Using PET-OMAD-S in UPET, I calculate the bulk modulus of 11 crystals that contain tin one at a time until one gives 38 GPa within 6 GPa. The volume per atom of each candidate is known from earlier calculations and is listed below.

```
candidate	structure	volume per atom (Å³)
CuAg2Sn	P2_1/m	16.73
Ca2SnSb	Amm2	28.75
Ge5Sn7	Pmm2	29.56
Sn2CS	P6_3/mmc	17.67
TiSn5N8	F-43m	12.80
SnO2	Pa-3	11.12
KSn2PCl6	P4/mmm	29.69
ScNbSn4	F222	21.32
Si3Ge2Sn2Pb	Fmm2	26.17
ScCuSn	half-Heusler	19.36
Mg3Sn3SeS5	P3m1	21.02
```

In earlier results for crystals that contain tin, the bulk modulus mostly falls as the volume per atom rises, so a larger volume per atom points to a lower bulk modulus. I picked candidates on that basis.

Starting with SnO2, I obtain a bulk modulus of 203 GPa. That is too high, so I take a crystal with a larger volume per atom next: KSn2PCl6, with 29.69 Å³. It gives 25 GPa. A linear estimate from the last two results points to a volume per atom near 28.33 Å³. The closest remaining candidate is Ca2SnSb, at 28.75 Å³, which gives 40 GPa. So this crystal is the one I was looking for, found after three runs.